Which of 10 crystals that contain vanadium has a maximum zone-centre phonon frequency without LO shift of 844 cm⁻¹, within 8 cm⁻¹? To answer this, the maximum zone-centre phonon frequency without LO shift was calculated one candidate at a time using PET-MAD-S 1.6+D3(BJ) in UPET 0.3.1. From earlier calculations, the mean nearest-neighbour distance is available for every candidate, as shown in the following table.

```
candidate        mean nearest-neighbour distance (Å)
KV2HO6 (R3)                                   1.7181
NbVO5 (Pmn2_1)                                1.7572
V2O5 (P2_1/m)                                 1.6893
V2AuSbO7 (C2)                                 1.7569
V2MoSiO10 (P-4)                               1.6657
VInN2Cl2 (Cm)                                 2.0610
Li2VBiO6 (R3)                                 1.8796
V3Al3N8 (R-3m)                                1.8596
SrV2O6 (Fm-3m)                                1.9482
LuYV2O8 (I-4m2)                               1.7974
```

For crystals that contain vanadium, earlier results indicate that a larger mean nearest-neighbour distance usually goes together with a lower maximum zone-centre phonon frequency without LO shift. This helped in deciding which candidate to try.

The search begins with Li2VBiO6, for which the calculation gives 780 cm⁻¹. As this is too low, a crystal with a smaller mean nearest-neighbour distance was needed, so LuYV2O8 (mean nearest-neighbour distance of 1.7974 Å) came next and gave 896 cm⁻¹. From a linear estimate based on the last two results, the target lies at a mean nearest-neighbour distance of about 1.8342 Å. I therefore chose V3Al3N8, the nearest remaining candidate with 1.8596 Å, which gives 846 cm⁻¹. That is within the tolerance, which identifies this crystal as the one being searched for.